**Finding the pressure that gives K3AuO (Pm-3m) a chosen band gap**

Which pressure gives K3AuO (Pm-3m) a band gap of 0.33 eV, within 0.01 eV? Runs with LDA in PySCF settle it. All geometries come from an earlier relaxation with r2SCAN. Calculations can be done at 0, 1.5, 3 and 4.5 GPa and at no other setting.

Starting at 4.5 GPa gives 0.19 eV. Starting at the extreme setting left a value that is too low. Every remaining setting lies on one side. The next run uses 3 GPa and gives 0.26 eV. A straight line through the two latest runs points to about 1.5 GPa. The run at 1.5 GPa, closest to it, gives 0.33 eV. This meets the target of 0.33 eV within the tolerance, and the search ends after three runs.